### Picking from crystals that contain magnesium by effective electron mass

The aim is a crystal with an effective electron mass of 0.125 mₑ, within 0.020 mₑ, chosen from 14 crystals that contain magnesium. Candidates are calculated one by one with PBEsol in CP2K.

I start from the band gap of the candidates, which is known from earlier calculations:

| candidate | structure | band gap (eV) |
|---|---|---|
| MgAs2O6 | C2/m | 1.94 |
| MgTe | zinc blende | 1.74 |
| CsMgCl3 | R-3m | 4.92 |
| La2MgSnO6 | P4/mmm | 2.87 |
| Mg4AsCl5 | P-62m | 2.36 |
| Mg2GeSnAs4 | I-4 | 0.39 |
| K2MgC2O6 | R-3m | 3.90 |
| MgZnCd2Se2S2 | Fmm2 | 1.10 |
| MgCdGeSnO6 | R3 | 1.11 |
| MgSnO3 | C2/m | 1.43 |
| Mg2HfTiO6 | Fm-3m | 1.18 |
| Mg2TiGeO6 | P4/mmm | 1.70 |
| Mg2ZrHfO6 | I4/m | 2.00 |
| Mg3NCl3 | Pm-3m | 2.22 |

Among crystals that contain magnesium, a larger band gap has mostly gone with a larger effective electron mass in earlier results, so I let that steer the search. For CsMgCl3, the first candidate, I find 0.399 mₑ. The result is too high. The next candidate should have a smaller band gap, so I take K2MgC2O6, with 3.90 eV, and obtain 1.067 mₑ. With K2MgC2O6 the value went the wrong way, contrary to the rule of thumb. Clearly the band gap does not decide everything, and the search continues. Since the value lies above the target, I choose a crystal with a smaller band gap. This is MgZnCd2Se2S2 (1.10 eV), which gives 0.119 mₑ. This is close enough to the target of 0.125 mₑ, so I stop here with this crystal after three runs.